Locating a crystal with a set substitution energy among zinc-doped crystals

Among 12 zinc-doped crystals, one with a substitution energy of 2.76 eV (tolerance 0.20 eV) is sought. Candidates are calculated one by one using PBEsol in VASP. The distance to the site's neighbours of each candidate is known from earlier calculations and is listed below.

| candidate | crystal structure | defect | mean distance to neighbours (Å) |
|---|---|---|---|
| InAgSe2 | R-3m | Zn-doped, cell of 28 atoms | 2.681 |
| TaAlO4 | Cmmm | Zn-doped, cell of 24 atoms | 2.064 |
| Al3B5N8 | Cm | Zn-doped, cell of 32 atoms | 1.896 |
| Sc3Ta3Al2N2 | Amm2 | Zn-doped, cell of 30 atoms | 2.940 |
| GaAlN2 | Cm | Zn-doped, cell of 36 atoms | 2.005 |
| CoSi | CsCl type | Zn-doped, cell of 32 atoms | 2.483 |
| Mg2VBr6 | P-31m | Zn-doped, cell of 27 atoms | 2.616 |
| CaHgBi | half-Heusler | Zn-doped, cell of 24 atoms | 2.985 |
| Be4GaRe | F-43m | Zn-doped, cell of 24 atoms | 2.589 |
| LiTiO2 | R-3m | Zn-doped, cell of 28 atoms | 2.095 |
| InPt5P | P4/mmm | Zn-doped, cell of 28 atoms | 2.792 |
| NaScO2 | R-3m | Zn-doped, +4.5% biaxial strain in the (0001) plane, cell of 28 atoms | 2.508 |

Among zinc-doped crystals, a larger distance to the site's neighbours has mostly gone with a lower substitution energy in earlier results, and the search uses this to choose the next candidate. The first candidate is Zn-doped GaAlN2. Its substitution energy comes out as 4.41 eV. Above target. The next candidate, Zn-doped CoSi, has a larger distance to the site's neighbours of 2.483 Å and returns 2.77 eV. The search ends here with this crystal. Total: two runs.